## Screening crystals of space group Fmmm for a given effective hole mass

The goal is a crystal with an effective hole mass of 0.62 mₑ. A deviation of up to 0.05 mₑ is accepted. There are 9 crystals of space group Fmmm to choose from. We calculate them one by one with PBEsol in VASP.

Earlier calculations provide the band gap for each candidate, as listed in the table.

| candidate | band gap (eV) |
|---|---|
| Cs2AgAuBr2Cl4 | 0.46 |
| Rb2Pt3Se4 | 0.94 |
| Ca5Mg3C16 | 1.68 |
| Ba2ZrHf2TiPb2O12 | 2.76 |
| GaTlSeS | 0.35 |
| Cs2Pt3S4 | 1.54 |
| TiSiO4 | 3.42 |
| ZrSi4GeSn2O16 | 2.40 |
| Y2Sc4AlGaN8 | 0.36 |

Earlier results for crystals of space group Fmmm show that those with a larger band gap mostly have a larger effective hole mass. This guides the choice of candidate.

1. First comes Cs2Pt3S4. Its result is 1.23 mₑ.
2. Since the result is too high, Y2Sc4AlGaN8 comes next. Its band gap of 0.36 eV is smaller. The calculation gives 0.36 mₑ.
3. By a straight line through the last two results, the target needs a band gap of about 0.71 eV. We pick Rb2Pt3Se4, whose band gap of 0.94 eV is closest. It gives 0.65 mₑ.

This is the crystal that was looked for. The search took three runs.